Screening crystals with the zinc-blende structure for a target maximum zone-centre phonon frequency without LO shift

This search goes through 15 crystals with the zinc-blende structure, calculating the maximum zone-centre phonon frequency without LO shift of each in turn with PET-MAD-S 1.6 in UPET, until one reaches 427.26 cm⁻¹ within 20.00 cm⁻¹. The table below lists the mean atomic mass of each candidate, which is already known.

```
candidate  mean atomic mass (u)
MoC                       53.98
BeTe                      68.31
AlP                       28.98
AlAs                      50.95
InN                       64.41
BeS                       20.54
GaBi                     139.35
CuSe                      71.26
AgTe                     117.73
TaGe                     126.79
CdTe                     120.00
CuO                       39.77
RuN                       57.54
InAs                      94.87
ZnS                       48.72
```

Earlier results for crystals with the zinc-blende structure show that those with a higher mean atomic mass mostly have a lower maximum zone-centre phonon frequency without LO shift. This guides the choice.

The first candidate is AlAs, and its maximum zone-centre phonon frequency without LO shift comes out as 353.05 cm⁻¹.

Too low. Turning to a lower mean atomic mass, the next candidate is AlP (28.98 u), which gives 433.58 cm⁻¹.

This crystal is the one sought, matching 427.26 cm⁻¹. The search ends after two runs.